Exercise: at which biaxial strain in the (001) plane does the minimum direct gap of ZrHfO4 (Pc) reach 4.730 eV, within 0.006 eV? We answer this with calculations using r2SCAN in GPAW. Only the following settings can be computed: -1.6, -0.8, 0, +0.8 and +1.6 %.

Start with +0.8 %. The calculation returns 4.646 eV.

This is too low. One run does not show which way to go. So a second run is made at +1.6 %. It gives 4.582 eV.

A straight line through the last two runs reaches the target at about -0.25 %. The nearest setting available is 0 %. It gives 4.697 eV.

Draw a straight line through the last two results. It meets the target near -0.46 %. We run at -0.8 %, the closest setting. The result is 4.729 eV.

This value is close enough to the target of 4.730 eV. The search stops here.

For reference, the runs are listed below in the order in which they were made.

| strain (%) | minimum direct gap (eV) |
|---|---|
| 0.8 | 4.646 |
| 1.6 | 4.582 |
| 0 | 4.697 |
| -0.8 | 4.729 |